Search among crystals that contain tin for a given minimum direct gap

The search covers 10 crystals that contain tin and looks for a minimum direct gap of 1.17 eV within 0.03 eV. Each candidate is calculated in turn with PBEsol in FLEUR. The structures were relaxed beforehand with rev-vdW-DF2.

The following table gives the mean atomic mass of every candidate, known in advance.

| candidate | structure | mean atomic mass (u) |
|---|---|---|
| Sn2AsF | Pmn2_1 | 82.8 |
| Ge3SnS4 | Pm | 58.1 |
| SnSe | Cmcm | 98.8 |
| ZnGe2SnO4 | I4mm | 49.2 |
| SnPbCl4 | C2/m | 78.0 |
| CdSnO2 | P4mm | 65.8 |
| Ge3SnSe4 | Pm | 81.6 |
| HfSnSeS3 | P3m1 | 78.7 |
| Sn2PF | Pmn2_1 | 71.8 |
| Sn5Se6S4 | P-3m1 | 79.7 |

For crystals that contain tin, the minimum direct gap is mostly smaller where the mean atomic mass is higher, according to earlier results. The next candidate is chosen on this basis.

1. Sn2PF comes first and gives 0.89 eV.
2. Too low. A candidate with a lower mean atomic mass is next, CdSnO2 (65.8 u), which gives 1.11 eV.
3. Since the value is too low, the next candidate is Ge3SnS4, whose mean atomic mass is lower (58.1 u). Result: 1.13 eV.
4. To raise the result, ZnGe2SnO4 is tried, with a lower mean atomic mass of 49.2 u. It gives 1.39 eV.

After four runs, the search stops with no crystal found. The results and the guiding rule place the required mean atomic mass between 49.2 u and 58.1 u. None of the remaining candidates lies there, and the nearest value obtained is 1.13 eV, for Ge3SnS4.